Mean nearest-neighbour distance of AgSiB (P6_3/mmc) as a function of pressure

The pressure at which the mean nearest-neighbour distance of AgSiB (P6_3/mmc) equals 2.2596 Å, to within 0.0030 Å, is found by calculations in UPET 0.3.1 with PET-OMAD-S. Admissible settings: 0, 2.5, 5, 7.5 and 10 GPa. No intermediate values can be computed.

The first run, at 0 GPa, gives 2.2682 Å.

With the value too high, the next setting is chosen on the side indicated by physics: pressure usually brings the atoms closer together. This gives 5 GPa, with the result 2.2408 Å.

Fitting a straight line to the last two runs gives roughly 1.6 GPa. The closest setting is 2.5 GPa, where the value is 2.2538 Å.

Between 0 GPa and 2.5 GPa there is no further setting, and the target 2.2596 Å falls between their results. Neither is within the tolerance. The best available setting is 2.5 GPa, which gives 2.2538 Å. Interpolating linearly gives an estimate of about 1.5 GPa.